We looked for the pressure at which the minimum direct gap of Li2CuCl3 (P-3m1) comes to 2.82 eV, allowing a tolerance of 0.04 eV. Each run used PBEsol in Quantum ESPRESSO 7.5. Calculations are available only at the following settings: 0, 3, 6 and 9 GPa.

Starting from 0 GPa, the first result is 2.50 eV.

The first run sat at one end of the available settings and its value came out too low. That leaves only the settings on one side, so the next run uses 3 GPa, which gives 2.82 eV.

That meets the target within the tolerance, which ends the search after two runs.